Our task is to find the biaxial strain in the (001) plane at which ZnGeP2 (I-42d) has a volume per atom of 19.676 Å³, within 0.020 Å³. We shall do this by running AM05 calculations in VASP. You cannot pick any setting you like, though. A run can be carried out at -1.5, -1, -0.5 and 0 % only.

We begin at −1.5 %, which gives 19.551 Å³. At the moment the value is too low. It helps to recall that stretching a crystal usually gives it more volume. Following this, we choose −1 %, and the result is 19.663 Å³. That falls within the tolerance, and the search is complete.